**How the pressure is chosen to give Ga3InSe2S2 (P3m1) a wanted lattice parameter a**

Here it is shown how the pressure can be found at which the lattice parameter a of Ga3InSe2S2 (P3m1) equals 3.7286 Å to within 0.0040 Å. Each run is a calculation with PBE+D3(BJ) in GPAW 26.7.0. Runs are restricted to a fixed set of settings, namely 0, 1, 2, 3 and 4 GPa.

To begin with, a calculation is made at 0 GPa. It gives 3.7544 Å. So far the result is too high. It is known that pressure usually shortens the lattice parameters. Accordingly, 2 GPa is tried next, and 3.7092 Å is obtained. A linear estimate from the last two runs puts the target at about 1.1 GPa. Since the nearest setting that can be used is 1 GPa, the next run is made there. It gives 3.7309 Å. The result is close enough to the target, 3.7286 Å, and no further runs are needed. In total, three runs were made.